We want to find the share of Ge replaced by Si at which TiPtGe (half-Heusler) has a volume per atom of 17.305 Å³, within 0.030 Å³. The runs are done with PBEsol, using the unnamed code. We should keep in mind that runs can only be made at the following settings: 0, 25, 50, 75 and 100 %.

A first run at 75 % yields 16.773 Å³. The value is below the target. With a single point the direction is not yet known, so a second run follows at 100 %. It gives 16.608 Å³. That moved away from the target. The next run is on the other side, at 25 %, and gives 17.113 Å³. That moved toward the target without reaching it. The next run is further on, at 0 %, and gives 17.287 Å³. This result is within the tolerance, so the search is finished.